Here we search for the pressure that gives CdSiN2 (R3m) a mean nearest-neighbour distance of 1.8337 Å, to within 0.0020 Å. The calculations are done with PBE, using VASP 6.6.1. The settings available to us are limited to 0, 4, 8 and 16 GPa, so the search has to stay within these values.

As a starting point we choose 0 GPa, and the calculation gives 1.8459 Å. Let us use what we know from physics. The current value is too high, and pressure usually brings the atoms closer together. That points us toward 8 GPa, and the calculation gives 1.8236 Å. The last two runs define a straight line, and that line reaches the target near 4.4 GPa. The closest setting on offer is 4 GPa. It gives 1.8341 Å. We have reached 1.8337 Å within the tolerance, and the search ends here.